For SnPbSe2 (R-3m), I searched for the biaxial strain in the (10-10) plane that gives a mean nearest-neighbour distance of 3.0273 Å within 0.0020 Å, using PET-MAD-S 1.6 in UPET. The setting can only take the values -3.6, -2.4, -1.2 and 0 %.

First run, at 0 %: 3.0420 Å. The value so far is too high. Since stretching a crystal usually moves its atoms apart, the next setting to try is −1.2 %, which gives 3.0259 Å. That is within the tolerance of the target, so the search stops here after two runs.